## The share of S replaced by Se at which GeSnS4 (I-4) attains a given effective electron mass

Calculations with PBEsol in GPAW 26.7.0 serve to find the share of S replaced by Se at which the effective electron mass of GeSnS4 (I-4) equals 0.215 mₑ within 0.006 mₑ. Calculations are available only at 0, 25, 50 and 75 %.

The search starts at 50 %, which gives 0.244 mₑ. The value is too high, but one run cannot show the direction. A second run at 25 % gives 0.287 mₑ. By a linear estimate from the last two runs, the target lies at about 67 %. The nearest setting, 75 %, yields 0.216 mₑ. With this value inside the tolerance, no further runs are needed.